Which of these 14 crystals of space group P-4m2 has a mean nearest-neighbour distance of 3.08 Å, give or take 0.04 Å? We go through them one by one, computing the mean nearest-neighbour distance with PET-OMat-S in UPET.

The table below gives the mean atomic mass, which we already have for each candidate.

```
candidate    mean atomic mass (u)
Ba2Mg4PbSb3                  94.4
Ni2SbBr                      79.8
Mg2CdAs2                     62.2
HfGeO4                       52.5
FeCo4Ni3                     58.5
Ga3Sb2As                     87.9
MnFe3CoNi3                   57.2
LuMgAl3In3                   78.1
InBP2                        46.9
MgMnTe2                      83.6
ZrHf3O8                      62.9
InCuTe2                     108.4
HfPbO4                       74.9
KLiSnN2                      38.6
```

For crystals of space group P-4m2, earlier results show that the mean atomic mass and the mean nearest-neighbour distance mostly rise together, with a higher mean atomic mass going along with a larger mean nearest-neighbour distance, and that guides the search.

First up is FeCo4Ni3, which gives 2.47 Å. The value is too low. The next choice is therefore Ba2Mg4PbSb3, which has a higher mean atomic mass of 94.4 u, and its result is 3.09 Å. That settles it: this crystal is the one we were looking for.